To find a crystal with a Young's modulus of 41.3 GPa, within 8.0 GPa, candidates from a set of 14 crystals that contain barium are calculated one by one. The calculations use MACE-MPA-0+D3(BJ) in MACE. The following table collects the formation energy of the candidates, as found in earlier calculations.

```
candidate    structure  formation energy (eV/atom)
BaTi2SnO6       P4/mmm                       −2.86
Ba2YNbO6        P4/mmm                       −3.21
BaZr2PbO6        Fm-3m                       −3.03
Ba2TiSiO6        Fm-3m                       −3.08
BaNa2MgPNO8         P3                       −2.11
BaSrSeO         P4/mmm                       −2.21
BaLaGaO4          I4mm                       −2.89
Ba2SrTi3O9        P3m1                       −3.34
Ba3SnO5         I4/mcm                       −2.53
Ba2Ca2BiAsS       I4mm                       −1.37
Ba2Cu2O3          C2/m                       −1.75
BaSrP4O12         P2/m                       −2.50
Ba2ZrTiO6        Fm-3m                       −3.39
Ba2CaTi3O9        Cmmm                       −3.31
```

Within crystals that contain barium, previous results show an opposite trend between the two properties: as the formation energy increases, the Young's modulus mostly decreases. The next candidate is chosen with this in mind. The search begins with BaSrSeO, which gives 74.1 GPa. The last result is too high, so a crystal with a higher formation energy is next: BaNa2MgPNO8, whose formation energy is −2.11 eV/atom. It gives 100.9 GPa. BaNa2MgPNO8 did not follow the rule of thumb: its result lies further from the target. The formation energy is therefore not all that matters. The search goes on. To bring the result down, the search picks a crystal with a higher formation energy: Ba2Cu2O3 (−1.75 eV/atom). It gives 38.4 GPa. With this result the search is complete. It took three runs in total.